Progress on a search of crystals of three elements by Debye temperature

We are looking for a crystal among 9 crystals of three elements whose Debye temperature is 521 K, to within 9 K. Each candidate is calculated with rigid-ion Morse in LAMMPS 22 Jul 2025, one after the other.

We start from the volume per atom of each candidate, which earlier calculations provide:

```
candidate  structure  volume per atom (Å³)
ZrGeO4        Pmn2_1                 11.08
ZnSnO3           R32                 11.14
Mg4Zn3O7          Cm                  9.32
Mg3SiO5       P4/nmm                 10.70
ZnGe2O5          P-1                 10.57
GeSn3O8          R-3                 10.53
CaZrO3           R-3                 13.92
SnSiO4        P6_3mc                 22.53
TiSnO4       P-42_1m                 11.20
```

We let earlier results guide the search. For crystals of three elements, those with a larger volume per atom have mostly shown a lower Debye temperature.

We started with Mg4Zn3O7, which gives 711 K.

That is too high, so the next candidate should have a larger volume per atom. We chose CaZrO3, whose volume per atom is 13.92 Å³, and it gives 523 K.

This crystal is the one we were looking for, so the search stops here.